# Choosing the biaxial strain in the (10-10) plane for a set volume per atom in MgScGaO4 (R3m)

The task is to find the biaxial strain in the (10-10) plane at which MgScGaO4 (R3m) has a volume per atom of 11.8 Å³, within 0.1 Å³. The calculations use PET-MAD-S 1.6 in UPET. Results can be obtained at 0, +1.5, +3 and +4.5 % only.

The search begins at 0 %, which gives 11.2 Å³.

So far the value is too low. It is known that stretching a crystal usually gives it more volume. This points to +1.5 % as the next setting. The result is 11.4 Å³.

A linear estimate from the last two runs puts the target at about +4.5 %. The closest setting on offer is +4.5 %. It gives 11.8 Å³.

This matches the target of 11.8 Å³ within the tolerance. The search stops here.

The table lists each run described above, in order.

| strain (%) | volume per atom (Å³) |
|---|---|
| 0 | 11.2 |
| 1.5 | 11.4 |
| 4.5 | 11.8 |